We look for the strain along [0001] under uniaxial stress that gives ZrMoCN (P3m1) a mean nearest-neighbour distance of 2.2303 Å, to within 0.0007 Å. Each run is a PET-MAD-S 1.6 calculation in UPET 0.3.1. We may pick from -3, -1.5, 0, +1.5 and +3 %. No other setting can be run.

First try: 0 %. This gives 2.2341 Å. We know that stretching a crystal usually moves its atoms apart. The current value is too high. This points to -1.5 % as the next setting. The result is 2.2304 Å. That is close enough to 2.2303 Å. The search stops after two runs.